At which share of S replaced by Se does the heat capacity at 300 K of LaS (rock salt) reach 24.71 J/(K·mol of atoms), within 0.05 J/(K·mol of atoms)? I ran PBEsol calculations in VASP to find out. The runs are limited to the following settings: 0, 25, 50, 75 and 100 %.

At 100 % the result is 24.90 J/(K·mol of atoms).

The value from the first run is too high, and that run used the end setting of the range. So the only settings worth trying are on the opposite side. With 50 % the result is 24.51 J/(K·mol of atoms).

The last two runs, joined by a straight line, hit the target at roughly 76 %. 75 % is the nearest setting I can use, and it gives 24.73 J/(K·mol of atoms).

Good enough. The search ends here, after three runs in total.

The table below lists every run so far, oldest first.

| share replaced (%) | isobaric heat capacity at 300 K (J/(K·mol of atoms)) |
|---|---|
| 100 | 24.90 |
| 50 | 24.51 |
| 75 | 24.73 |